The biaxial strain in the (0001) plane is varied until the density of Ga4Br7 (R-3m) equals 4.12 g/cm³ to within 0.01 g/cm³. Each run is a calculation with PBEsol in GPAW. Runs can be carried out at -0.75, 0, +0.75 and +1.5 % only.

At 0 %, the starting point, the calculation returns 4.17 g/cm³.

At this stage the result is too high. It is known that stretching a crystal usually lowers its density. The search therefore moves to +0.75 %, where the calculated value is 4.11 g/cm³.

As this lies within the tolerance, the search terminates here.